### Searching crystals of four elements for a wanted maximum zone-centre phonon frequency without LO shift

Among 13 crystals of four elements, we want one whose maximum zone-centre phonon frequency without LO shift is 838.3 cm⁻¹, within 30.0 cm⁻¹. The maximum zone-centre phonon frequency without LO shift comes from PBEsol calculations in VASP, one crystal at a time.

For each candidate, the volume per atom is known from earlier work. Here are the values.

```
candidate           volume per atom (Å³)
Mg2Cd2Te3Se (Fmm2)                32.001
AlGa2P2N (P3m1)                   17.218
Ba2LaNbO6 (Fm-3m)                 16.186
TaMo2SbN2 (P4mm)                  13.261
ZnCdHgTe3 (P3m1)                  32.188
Lu2ScAlO6 (P4/mmm)                11.015
SrCaTi2O6 (Fm-3m)                 11.599
Mg3CdSeS3 (P3m1)                  23.943
SnPb2SeS2 (P-3m1)                 25.877
K2CdHgCl6 (P4/mmm)                28.082
MgZnCd3Te5 (R3m)                  32.767
La2TiPbO6 (R-3)                   14.731
ZrHfPb2Se6 (Cm)                   31.175
```

We use a trend from earlier results. In crystals of four elements, a larger volume per atom usually comes with a lower maximum zone-centre phonon frequency without LO shift.

We start with K2CdHgCl6. Its maximum zone-centre phonon frequency without LO shift comes out as 255.4 cm⁻¹. This falls short. We try Lu2ScAlO6, with a smaller volume per atom of 11.015 Å³. It gives 887.5 cm⁻¹. From the last two points, a straight line suggests a volume per atom near 12.343 Å³. We take SrCaTi2O6, which has 11.599 Å³. The result is 857.2 cm⁻¹. This value is close enough to 838.3 cm⁻¹. We have found our crystal.